For GaGe2SbTe5 (P3m1), the question was at which biaxial strain in the (0001) plane its volume per atom would equal 28.060 Å³, to within 0.040 Å³. Runs with rev-vdW-DF2 in VASP were made to answer it. The calculations were restricted to the settings -1.2, 0, +1.2 and +2.4 %, and no other values were accessible.

The search began at 0 %, which gave 28.394 Å³.

Because stretching a crystal usually gives it more volume, and the value obtained so far was too high, the appropriate next setting was -1.2 %. It gave 28.085 Å³.

Since this fell within the tolerance, the search stopped after two runs.